**Searching among crystals that contain germanium for a crystal with a chosen Debye temperature**

This search looks among 13 crystals that contain germanium for a Debye temperature of 714.17 K within 20.00 K. Each candidate is calculated in turn with MACE-MPA-0+D3(BJ) in MACE. Each candidate comes with a known mean atomic mass, listed here.

```
candidate	mean atomic mass (u)
Hg2GeSnAs3P (P1)	106
ZrGeO4 (P2_1/c)	38
Ti4Ni4SiGe3 (P-43m)	56
Mg4SiGeO8 (F-43m)	23
In2GeSnO7 (Cm)	48
SiGe2PbO8 (Cmmm)	42
Ca3GeO (Pm-3m)	42
Ge2SnS6 (C2)	51
HfSi2GeO8 (P-1)	36
Ge3Sn3N8 (Imm2)	49
LaTaGe2O8 (I-4m2)	49
Ca6SiGeO2 (Fm-3m)	37
SiGe2PbN4O2 (P1)	47
```

Guiding the choice is a rule from earlier results for crystals that contain germanium: as mean atomic mass rises, Debye temperature mostly falls. A first calculation on Ge2SnS6 yields 235.23 K. Too low. Next is Mg4SiGeO8, whose mean atomic mass of 23 u is lower, with a result of 799.55 K. Next, HfSi2GeO8 is chosen, since its mean atomic mass of 36 u lies nearest to the 27 u given by a straight line through the last two results. It gives 754.34 K. Joining the last two results by a straight line gives a mean atomic mass of about 48 u. In2GeSnO7, with 48 u, is nearest among those left and yields 371.47 K. From the last two results, a straight line points to a mean atomic mass of about 37 u. Closest to that is Ca6SiGeO2, with 37 u, which gives 474.72 K. With five runs completed, the search comes to an end without finding the wanted crystal. Both the results and the rule behind the search point to a mean atomic mass between 36 u and 37 u. Among the candidates not yet computed, none has a value in that interval. The best result remains HfSi2GeO8's, with 754.34 K.